For Al5As4P (R3m), the biaxial strain in the (0001) plane giving a minimum direct gap of 1.34 eV within 0.03 eV is searched for, using PBE as implemented in CP2K 2026.2. The settings considered here are restricted to 0, +1, +2 and +3 %.

Starting at 0 %, the calculation gives 1.88 eV. Since the result at the outermost setting already exceeded the target, only settings on one side were left. The calculation was then repeated with +2 %, which gave 1.55 eV. A straight line through the last two runs reaches the target at about +3.3 %. The nearest available setting, +3 %, gives 1.35 eV. The target is thus reached within the tolerance, and the search was completed after three runs.